Which share of Hf replaced by Ti brings the formation energy of ZrHf3O8 (P-42m) to -3.417 eV/atom, within 0.040 eV/atom, was established by successive r2SCAN calculations with GPAW 26.7.0. Only the settings 0, 33.3, 66.7 and 100 % can be examined, as the runs are restricted to these values.

The first calculation, at 100 %, gives -3.321 eV/atom. With the first run placed at one end of the range of settings and its result too high, the remaining candidates all lay on one side, and the following run, at 33.3 %, gave -3.639 eV/atom.

The straight line connecting the two latest results crosses the target at about 80 %, and the nearest available choice, 66.7 %, gives -3.510 eV/atom. The search thus closes without a match. The results at 66.7 % and 100 % lie on either side of the target of -3.417 eV/atom, with 66.7 % the nearer at -3.510 eV/atom, but neither is within the tolerance. Joining the two results by a straight line puts the target at approximately 83 %.